For 8 crystals of space group P-6m2 that contain ruthenium, the task is to find one whose Fermi velocity equals 4.26 ×10⁵ m/s within 0.10 ×10⁵ m/s, by calculating the Fermi velocity of single candidates in VASP with r2SCAN.

The mean atomic mass is known for all candidates, as shown in the table.

```
candidate  mean atomic mass (u)
RhRu3                       102
NiPtRu2                     114
NiRu3                        90
IrRu3                       124
NiRu2Mo                      89
Ru3Mo                       100
CoRu3                        91
ZrRuN2                       55
```

Among crystals of space group P-6m2 that contain ruthenium, a higher mean atomic mass has mostly been found together with a higher Fermi velocity in earlier results, and the search is guided accordingly.

RhRu3 was calculated first and yielded 5.56 ×10⁵ m/s. Since the value was above the target, NiRu2Mo was tried next, with a lower mean atomic mass of 89 u. The result was 3.08 ×10⁵ m/s. Joining the last two results by a straight line, the target corresponds to a mean atomic mass of approximately 95 u. The calculation for CoRu3, the nearest remaining candidate at 91 u, gave 4.95 ×10⁵ m/s. As the last result is too high, NiRu3, with a lower mean atomic mass (90 u), was calculated next and gave 4.23 ×10⁵ m/s. The target of 4.26 ×10⁵ m/s is thereby met within the tolerance, and this crystal is identified as the one sought.